## Screening films that contain arsenic for a prescribed electron affinity

A crystal with an electron affinity of 4.4 eV within 0.1 eV is sought among 11 films that contain arsenic. The calculations, performed one candidate at a time, employ r2SCAN in the unnamed plane-wave code. Prior to these calculations, all structures had been relaxed using PBE.

Earlier calculations provide the band gap for every candidate, as summarised in the following table.

```
candidate           crystal structure    film  band gap (eV)
K2NaAlAs2(010)                   Ibam  15.1 Å           1.15
GaInAs2(11-20)                    R3m   4.2 Å           1.83
AlBAs2(11-20)                     R3m  13.0 Å           0.49
Sr4As2O(100)                   I4/mmm   4.9 Å           0.95
Ga2InSbAs2(11-20)                P3m1   4.3 Å           1.57
Ga2AsN(11-20)                     R3m   5.4 Å           0.57
Al2Ga2SbAs3(11-20)                R3m   8.3 Å           1.25
CaLiAs(10-10)                   P-62m  12.4 Å           1.18
In2AsP(11-20)                     R3m   6.4 Å           0.87
Ga2InAs3(010)                    Imm2  12.5 Å           1.00
Ga6Sb3AsP2(10-10)                P31m  18.7 Å           0.40
```

Earlier results for films that contain arsenic show that those with a larger band gap mostly have a smaller electron affinity. This tendency guides the choice of candidates.

The search starts with Ga2InSbAs2(11-20), which gives 3.7 eV. This result is too low, so a crystal with a smaller band gap is chosen next: Al2Ga2SbAs3(11-20), with a band gap of 1.25 eV. It gives 4.0 eV. A straight line through the last two results places the target at a band gap of about 0.82 eV. Among the remaining candidates, In2AsP(11-20) (0.87 eV) comes closest and gives 4.4 eV. This crystal is therefore the one sought, and the search ends after three runs.